Search for a target effective electron mass among crystals that contain potassium

Among 11 crystals that contain potassium, a crystal with an effective electron mass of 0.432 mₑ, within 0.010 mₑ, was sought by calculating the effective electron mass of one candidate after another with LDA in CP2K. All calculations start from geometries that had been relaxed with r2SCAN. The table below lists the candidates together with their band gap, taken from earlier calculations.

\begin{tabular}{lr}
\hline
candidate & band gap (eV) \\
\hline
K3NaSe2O8 (P-3m1) & 3.77 \\
Cs3K2AgSb2 (R-3m) & 0.85 \\
KZnCO3F (P-6m2) & 1.14 \\
K2SnCl6 (Fm-3m) & 2.13 \\
KMnCO3F (P-6m2) & 1.89 \\
K2SnCl6 (P4/mnc) & 2.43 \\
KLaSn2O6 (P4/mmm) & 1.09 \\
KCdCO3F (P-6m2) & 1.61 \\
K2ZrO3 (Pnma) & 3.63 \\
K2Na2H4SeS3 (Cm) & 2.50 \\
KLaTiO4 (P4/nmm) & 2.34 \\
\hline
\end{tabular}

The choice was guided by earlier results for crystals that contain potassium, in which a larger band gap usually accompanied a larger effective electron mass.

A calculation for KZnCO3F, the first candidate, yields 0.386 mₑ. Since the value falls short of the target, the next candidate is KCdCO3F, whose band gap is larger at 1.61 eV. Its result is 0.398 mₑ. As the value is below the target, KMnCO3F is chosen next for its larger band gap of 1.89 eV, and it gives 0.494 mₑ. The search ended without a match. Taken together, the results and the rule that guided the search place the sought crystal at a band gap between 1.61 eV and 1.89 eV, yet none of the remaining candidates falls within that interval. The closest value obtained was that of KCdCO3F, at 0.398 mₑ.